Finding a target effective hole mass among crystals that contain lead

We look for an effective hole mass of 0.196 mₑ, within 0.008 mₑ, among 10 crystals that contain lead. Each candidate is calculated in turn with SCAN in GPAW.

For each candidate, the minimum direct gap is already available from earlier work. The table lists them.

```
candidate         structure  minimum direct gap (eV)
KPbCl3     cubic perovskite                     2.26
CsPbBr3    cubic perovskite                     1.87
PbS               rock salt                     0.59
KPbBr3     cubic perovskite                     1.84
MgPb2SeS2            I4/mmm                     1.47
PbSe              rock salt                     0.54
PbTe              rock salt                     0.86
CsPbCl3    cubic perovskite                     2.26
CsPbI3     cubic perovskite                     1.51
TaPbNO2              P4/mmm                     0.87
```

In previous results for crystals that contain lead, the effective hole mass is mostly larger when the minimum direct gap is larger. That trend guides which candidate to try. First calculated: CsPbBr3, giving 0.162 mₑ. Too low, so a larger minimum direct gap is wanted next. KPbCl3, with 2.26 eV, gives 0.191 mₑ. So this crystal meets the target 0.196 mₑ, and no further candidates need to be checked.